At which biaxial strain in the (001) plane does the minimum direct gap of ZnS (zinc blende) reach 2.109 eV, within 0.002 eV? Calculations with PBEsol in FLEUR answer this. The calculations are limited to -0.8, 0, +0.8 and +1.6 %.

The first run, at 0 %, gives 2.104 eV. Since the value is too low and one run leaves the direction open, we test −0.8 % and get 2.109 eV. This lies close enough to the target of 2.109 eV, and the search is complete after two runs.